### Finding the pressure that gives PtWSe2S2 (C2/m) the wanted volume per atom

The goal is a volume per atom of 19.646 Å³ for PtWSe2S2 (C2/m), with a tolerance of 0.070 Å³, and the setting we vary is the pressure. Each run is an r2SCAN+rVV10 calculation in the unnamed code. Runs exist for 0, 1, 2 and 3 GPa. Those are the only settings we can pick from.

We start at 0 GPa and get 20.614 Å³. The current value is too high. It is known that pressure lowers the volume per atom. Following that, the next setting is 1 GPa, with a result of 20.067 Å³. If we draw a straight line through the last two runs, it reaches the target at about 1.8 GPa. The nearest setting we can use is 2 GPa, and that gives 19.645 Å³. This result is within the tolerance, which ends the search.